This search looks for the biaxial strain in the (001) plane that gives ZnTe (zinc blende) a band gap of 1.16 eV, within 0.01 eV. All runs use PBEsol in FLEUR. Runs can only be done at the following settings: 0, +0.8, +1.6 and +2.4 %.

The first result, at +2.4 %, is 1.01 eV. The first run already used the setting at one end of the range, and the result came out too low. That leaves only the settings on one side, so the next run uses +1.6 %, which gives 1.08 eV.

From a straight line through the last two points, the target should be at roughly +0.69 %. At +0.8 %, the nearest setting, we get 1.16 eV. This falls inside the tolerance, so the search is finished.